Question: at which pressure does the minimum direct gap of GaInCu2O4 (P-3m1) reach 1.15 eV, within 0.01 eV? We answer this with PW91 calculations in GPAW. The geometries come from an earlier relaxation with PBEsol. The list of possible settings is fixed: 0, 3, 6, 9 and 12 GPa. Runs at other settings are not possible.

At 0 GPa, the first calculation gives 1.06 eV. The opening run used one end of the settings. Its value is below what we want. Only the settings on one side can help now. With 6 GPa, the result is 1.22 eV. A linear estimate from the last two points puts the target near 3.4 GPa. We run 3 GPa, the closest setting. It gives 1.15 eV. That is close enough to 1.15 eV. We stop after three runs.

The runs above are summed up in the next table. Rows follow the order of the runs.

```
pressure (GPa)  minimum direct gap (eV)
0                                  1.06
6                                  1.22
3                                  1.15
```